We sought which of 12 crystals of space group P1 has a minimum direct gap of 7.20 eV, within 0.20 eV, calculating the minimum direct gap one candidate at a time with PBE0@PBE in GPAW. Prior to these calculations, all structures were relaxed with PBEsol. The table below gives the known mean atomic mass for all candidates.

```
candidate,mean atomic mass (u)
Na2H6SeSO10,16.2
Ag2H6SeSO10,24.6
ZrHf3O8,62.9
HfSiSnO6,46.8
BaPb2As2O8,63.8
HfSiCO6,35.0
Al5InAs3P3,47.3
AlGaIn2Se6,80.0
Li2H6SeSO10,14.5
BPO4,17.6
AlGaIn2Te6,109.2
HfSiGeO6,41.7
```

The choice among the candidates is guided by earlier results for crystals of space group P1, in which a higher mean atomic mass mostly came with a smaller minimum direct gap.

We began with HfSiCO6, whose minimum direct gap comes out as 7.51 eV.

The value lies above the target, and the next candidate, HfSiGeO6, has a higher mean atomic mass of 41.7 u. It yields 7.19 eV.

As this value agrees with 7.20 eV within the tolerance, this is the crystal sought, and the search ends here.